# Searching over the biaxial strain in the (0001) plane for a wanted density in Li6BiP (P-6m2)

At which biaxial strain in the (0001) plane does the density of Li6BiP (P-6m2) reach 3.22 g/cm³, within 0.01 g/cm³? Calculations with PBEsol in SIESTA 5.4.2 should answer this. The choice is limited to -1.5, -0.75, 0, +0.75 and +1.5 %. Settings in between can't be run.

We start at −1.5 % and get 3.38 g/cm³. So far the result is too high. We know that stretching a crystal usually lowers its density. That points to −0.75 %, which gives 3.33 g/cm³. Going by a straight line through the last two results, the target should be near +0.90 %. At +0.75 %, the nearest setting, we get 3.24 g/cm³. That was the right way, though not far enough. A run further on, at +1.5 %, gives 3.19 g/cm³. Between +0.75 % and +1.5 % there are no other settings, and the target of 3.22 g/cm³ lies between their results. Neither result is within the tolerance, so no setting fits. The best we have is +0.75 %, giving 3.24 g/cm³. A linear estimate places the target near +1.05 %.

Below is a summary of the runs, in the sequence they were carried out.

```
strain (%)  density (g/cm³)
−1.5                   3.38
−0.75                  3.33
0.75                   3.24
1.5                    3.19
```